### Screening crystals of space group R-3m that contain nitrogen by mean nearest-neighbour distance

Which of 10 crystals of space group R-3m that contain nitrogen has a mean nearest-neighbour distance of 2.244 Å, within 0.007 Å? The mean nearest-neighbour distance is calculated for one candidate at a time, with MACE-MPA-0 in MACE 0.3.16. We already have the mean atomic mass for all candidates:

```json
[
  {"candidate": "V4MoN5", "mean atomic mass (u)": 36.98},
  {"candidate": "Sc3AlN4", "mean atomic mass (u)": 27.23},
  {"candidate": "Hf8BN3O4", "mean atomic mass (u)": 96.55},
  {"candidate": "InAlN2", "mean atomic mass (u)": 42.45},
  {"candidate": "ZrWN2", "mean atomic mass (u)": 75.77},
  {"candidate": "YAl3N4", "mean atomic mass (u)": 28.23},
  {"candidate": "TiVN2", "mean atomic mass (u)": 31.71},
  {"candidate": "Zr2V3N5", "mean atomic mass (u)": 40.53},
  {"candidate": "Zr2Nb3N5", "mean atomic mass (u)": 53.12},
  {"candidate": "Zr2Ta3N5", "mean atomic mass (u)": 79.53}
]
```

Among crystals of space group R-3m that contain nitrogen, a higher mean atomic mass mostly goes with a larger mean nearest-neighbour distance. Earlier results show this. We use it to pick the next candidate.

First up: YAl3N4, with a mean nearest-neighbour distance of 2.120 Å. The value is below the target. Next is ZrWN2, with a higher mean atomic mass of 75.77 u. It gives 2.219 Å. Next comes a linear estimate: a mean atomic mass of about 87.78 u. That points to Zr2Ta3N5, whose mean atomic mass is 79.53 u. It gives 2.241 Å. Close enough. This is the crystal with a result near 2.244 Å, and no more candidates are needed.